**Identifying a crystal with the target band gap among crystals that contain gallium**

Candidates from 15 crystals that contain gallium are calculated one by one with PBE in SIESTA 5.4.2 until one has a band gap of 0.747 eV within 0.100 eV. Structural relaxation was carried out beforehand with PBEsol.

Known values of mean atomic mass for the candidates are given below.

```
candidate      structure  mean atomic mass (u)
Al3Ga3WO12            R3                 35.05
SrLaGaO4            I4mm                 51.46
AlGa2In3N6          P31m                 49.58
Ga3InN4               Pm                 47.50
GaPt3         Cu3Au type                163.74
GaAl3N4           P6_3mc                 25.84
Ga2In2SbAs2P        Pmm2                 83.96
Cr3Ga              Pm-3n                 56.43
Ba2YGaS5          Cmc2_1                 65.95
Ga4InAs2P3           R3m                 63.65
YGa2In3N6           P3m1                 54.74
GaAlP2              P3m1                 39.66
Al2GaAsP2           Imm2                 43.43
Al3Ga5Sb6As2          Pm                 81.87
AlGaIn2Se6         P-6m2                 80.02
```

For crystals that contain gallium, earlier results indicate that the band gap is mostly smaller where the mean atomic mass is higher. This guides the choice.

We start with GaAlP2, whose band gap comes out as 1.520 eV.

Since the result is too high, we turn to a higher mean atomic mass and take Cr3Ga (56.43 u). It gives 0.000 eV.

The straight line through the last two results reaches the target near a mean atomic mass of 48.19 u. The nearest candidate left is Ga3InN4 (47.50 u), with 1.071 eV.

A straight line through the last two results puts the target at a mean atomic mass of about 50.20 u. Of those left, AlGa2In3N6 (49.58 u) comes nearest and gives 0.683 eV.

This is the crystal sought, and the search ends.